Selection of a crystal with a chosen mean nearest-neighbour distance from crystals of space group R3

This search runs through 10 crystals of space group R3 to find a mean nearest-neighbour distance of 2.0458 Å, allowing 0.0200 Å. Calculations with MACE-MPA-0+D3(BJ) in MACE 0.3.16 are done for one crystal at a time. Known values of mean atomic mass for the candidates are listed below.

```
candidate   mean atomic mass (u)
ScGa2InO6                  39.52
MgZnSn2O6                  42.31
Al2GaInSe6                 71.23
TiZn2GeO6                  34.73
Al2GaInS6                  43.09
Al2GaInO6                  33.45
LaGaB2O6                   32.62
SnSb2O6                    50.91
Y3GaO6                     43.24
Mg2SiGeO6                  24.53
```

Earlier results for crystals of space group R3 show that those with a higher mean atomic mass mostly have a larger mean nearest-neighbour distance. This guides the choice. Starting with Al2GaInS6, the result is 2.3904 Å. This is too high, so a crystal with a lower mean atomic mass is next: Mg2SiGeO6, with 24.53 u. It gives 1.8559 Å. By a linear estimate from the last two results, the target corresponds to a mean atomic mass near 31.12 u. LaGaB2O6, with 32.62 u, is the closest remaining candidate and gives 1.5492 Å. The rule of thumb fails for LaGaB2O6, whose result moved away from the target. The mean atomic mass is therefore only a partial guide, and the search continues. A value below the target calls for a higher mean atomic mass. The choice is MgZnSn2O6, whose mean atomic mass is 42.31 u, and its result is 2.0472 Å. This is the crystal sought. The search ends after four runs.